### Reaching a chosen density in Cu2O (Pn-3m) by adjusting pressure

Calculations with r2SCAN in VASP 6.6.1 are used to determine the pressure at which the density of Cu2O (Pn-3m) comes to 6.40 g/cm³, within a tolerance of 0.04 g/cm³. Runs can be made at 0, 5, 10, 15 and 20 GPa, but not at values in between or beyond these.

The search opens with a run at 10 GPa, and the result is 6.59 g/cm³.

The result up to this point is too high. It is known that pressure raises the density, so the setting has to be shifted accordingly, and with 5 GPa the calculation gives 6.38 g/cm³.

This lies within the tolerance of the target, so the search ends here.

The runs, interpolated, put the setting for exactly 6.40 g/cm³ at approximately 5.48 GPa.